## Minimum direct gap of Ba2SrHf4PbO12 (I4/mmm) as a function of strain along [100] under uniaxial stress

At which strain along [100] under uniaxial stress does the minimum direct gap of Ba2SrHf4PbO12 (I4/mmm) reach 3.699 eV, within 0.010 eV? Calculations with PBE in SIESTA 5.4.2 answer this. All calculations use crystal structures relaxed previously with r2SCAN. Runs are available only at -2.4, -1.6, -0.8 and 0 %.

A first calculation at 0 % yields 3.768 eV. With the extreme setting, the first result was too high. The search therefore continued on the one remaining side with -1.6 %, which gave 3.678 eV.

A setting between -1.6 % and 0 %, -0.8 %, is tried next because the target lies there. It gives 3.729 eV. No available setting meets the target of 3.699 eV. The results for the neighbouring settings -1.6 % and -0.8 % bracket it, but both lie outside the tolerance. -1.6 % comes closest, at 3.678 eV. A straight line between the two results crosses the target near -1.27 %.